I want to know at which strain along [100] under uniaxial stress the volume per atom of Ga2O3 (C2/m) comes to 10.77 Å³, within 0.01 Å³. To find out, I run PBEsol calculations in VASP. For this question, I am limited to 0, +1.5, +3 and +4.5 %.

I begin at +3 %, which gives 10.70 Å³. My result is too low at this point. Since stretching a crystal usually gives it more volume, the next setting should be +4.5 %. It gives 10.77 Å³. The result is close enough to the target, so I end the search after two runs.